# Adjusting the density of Cr (diamond) by pressure

The aim is to find the pressure at which the density of Cr (diamond) reaches 5.12 g/cm³, within 0.02 g/cm³. This is determined by calculations with PBE in the unnamed code. Runs can be carried out at -2, -1, 0, 0.3, 0.7, 1.5, 3, 5, 7.5 and 10 GPa only.

At -1 GPa, the starting point, the calculation returns 5.17 g/cm³. At this stage the result is too high. It is known that pressure raises the density. The search therefore moves to -2 GPa, where the calculated value is 5.12 g/cm³. This value agrees with the target of 5.12 g/cm³ within the tolerance, so no further run is required.